For Bi2Sb4Te9 (single layer), the question is which share of Te replaced by Se gives a lattice parameter b of 21.76 Å, to within 0.06 Å. It is answered with PET-OMAD-S calculations in UPET 0.3.1. No settings other than 0, 33.3, 44.4, 88.9 and 100 % are available for calculation.

At 100 %, the first result is 21.03 Å. Because the opening run sat at an extreme of the range and fell short, the search can move in one direction only. 44.4 % is next and yields 21.77 Å. This is within the tolerance, so the search ends. Interpolation between the runs puts exactly 21.76 Å at about 45.2 %.